## Determination of the biaxial strain in the (001) plane required for a target volume per atom in Ge3SnTe2Se2 (Pm)

For Ge3SnTe2Se2 (Pm), the biaxial strain in the (001) plane required to bring the volume per atom to 26.3 Å³, within 0.1 Å³, was established by a series of rev-vdW-DF2 calculations with VASP 6.6.1. The search is limited to the values -1.5, -1, -0.5 and 0 %, at which calculations can be performed.

A first run at 0 % gave 26.9 Å³. The value obtained so far was too high. Since stretching a crystal usually gives it more volume, the search moved to -0.5 %, which gave 26.8 Å³.

The result moved toward the target without reaching it. A run at -1 %, further in the same direction, gave 26.6 Å³. A linear estimate based on the last two results places the target near -1.75 %. The closest available setting is -1.5 %, at which 26.4 Å³ was obtained. The deviation from the target of 26.3 Å³ is smaller than the tolerance, and the search was stopped at this point.